Finding the biaxial strain in the (0001) plane that gives GaN (wurtzite) the minimum direct gap we want

Suppose we want the minimum direct gap of GaN (wurtzite) to be 1.550 eV, give or take 0.030 eV. What biaxial strain in the (0001) plane is needed? Calculations with PBE, using VASP, will tell us. We are limited to a fixed set of settings here, namely 0, +1.5, +3 and +4.5 %, so no other values can be chosen.

Our first calculation is at 0 %. The result is 1.712 eV. Our first run sat at one end of the range of settings, and the value it gave was too high. The only way forward is towards the other end, so we try +3 % next and obtain 1.333 eV. A linear estimate from the last two runs points to about +1.3 %. The nearest setting we can use is +1.5 %, and it gives 1.539 eV. The result is close enough to the target value of 1.550 eV, so no further runs are needed.